This search covered 9 films with (10-10) faces and sought a maximum atomic spin moment of 2.264 μB, within 0.100 μB. Each candidate was calculated individually with LDA using SIESTA. The crystal structures had been relaxed with PBE before these calculations.

For each candidate, the density of states near the Fermi level had been obtained in earlier calculations. These values are shown below.

```
candidate	crystal structure	film	DOS within 0.2 eV of the Fermi level (states/eV per atom)
NiPd5(10-10)	P-3m1	9.6 Å	2.03
CoAg(10-10)	R-3m	4.7 Å	1.54
Ta4V2C3(10-10)	–	8 Å, V at the surface	0.83
FeNi(10-10)	R-3m	3.6 Å	1.24
MnFeTe2(10-10)	P-3m1	10.8 Å	1.01
Fe2Si(10-10)	P-3m1	13.6 Å	0.77
CrSb(10-10)	NiAs type	3.5 Å	1.07
MnTe(10-10)	NiAs type	7.3 Å	0.71
MnZnTe2(10-10)	P-3m1	10.7 Å	0.44
```

Candidates were chosen according to earlier findings for films with (10-10) faces, in which a higher density of states near the Fermi level mostly accompanied a smaller maximum atomic spin moment.

The calculation for MnZnTe2(10-10), the first candidate, yielded 4.347 μB. The value lay above the target, and the search moved to a higher density of states near the Fermi level. The candidate FeNi(10-10), with a density of states near the Fermi level of 1.24 states/eV per atom, gave 2.952 μB. A linear estimate based on the last two results gave a density of states near the Fermi level of about 1.63 states/eV per atom. The candidate CoAg(10-10), with 1.54 states/eV per atom, was closest and resulted in 1.893 μB. The search terminated after three runs without identifying the wanted crystal. Its density of states near the Fermi level was constrained by the results and the guiding rule to lie between 1.24 states/eV per atom and 1.54 states/eV per atom, yet the untried candidates all lay outside this range. The result closest to it was 1.893 μB, obtained for CoAg(10-10).